Among 15 crystals that contain arsenic, a crystal with a density of 4.05 g/cm³, within 0.20 g/cm³, is sought. Each density comes from a PBE calculation in VASP 6.6.1, done one candidate after another.

Each candidate's mean atomic mass is known beforehand and shown in the table below.

```
candidate          mean atomic mass (u)
Al5InAs6 (R3)                      58.3
Ga4SbAs (P-6m2)                    79.3
Tl2As (I4/mmm)                    161.2
BAs2 (P6/mmm)                      53.6
Ga2AsP (P4/nmm)                    61.3
Sc3Ga2As (P6/mmm)                  58.2
La3Pt2As (P6/mmm)                 147.0
Sb2As (R3m)                       106.1
BaAs (Cmcm)                       106.1
Sc6As (P6/mmm)                     49.2
Al5As (Pmm2)                       35.0
GaIn2As3 (Cmmm)                    87.4
CsAs2 (P4/nmm)                     94.3
GaIn5As6 (P-4m2)                   91.1
BAs (wurtzite)                     42.9
```

Among crystals that contain arsenic, a higher mean atomic mass has mostly gone with a higher density in earlier results. The search uses this as a guide. The first candidate is Sb2As, with a density of 6.59 g/cm³. Too high. Next comes Sc6As, whose mean atomic mass is lower at 49.2 u, and it gives 3.60 g/cm³. A straight line through the last two results puts the target at a mean atomic mass of about 57.8 u. Of those left, Sc3Ga2As comes nearest (58.2 u), and it gives 4.11 g/cm³. Here the result falls within the tolerance, identifying this crystal as the one looked for.